The target is a mean nearest-neighbour distance of 2.121 Å ± 0.002 Å for Al8Sn3C3 (C2/m). The pressure is varied, and each setting is evaluated with PET-OMAD-S in UPET. The runs are restricted to the settings 0, 2.5, 5 and 7.5 GPa.

At 0 GPa, the first calculation yielded 2.139 Å. Because pressure usually brings the atoms closer together, a result that is too high indicates on which side the next setting lies. 5 GPa was therefore run, giving 2.117 Å. Since the target is bracketed by the runs at 0 GPa and 5 GPa, the next run was placed at 2.5 GPa, giving 2.129 Å. Neither 2.5 GPa nor 5 GPa gives a result within the tolerance of the target, although 2.121 Å lies between the two. No further settings are available between them. The best result is 2.117 Å, obtained with 5 GPa, and the target corresponds to about 4.2 GPa on a straight line between the two results.